### The volume per atom of CoNi3Si8 (Pm-3m) as a function of biaxial strain in the (001) plane

At which biaxial strain in the (001) plane does the volume per atom of CoNi3Si8 (Pm-3m) reach 12.807 Å³, within 0.020 Å³? I answer this question with calculations using PBEsol in VASP. Calculations are available only at the following settings: -1.5, -0.75, 0, +0.75 and +1.5 %.

A first calculation at -1.5 % yields 12.634 Å³.

It is known that stretching a crystal usually gives it more volume. With the current value too low, this points me towards 0 %, where the result is 12.803 Å³.

This lies within the tolerance of the target, so I end the search here, after two runs.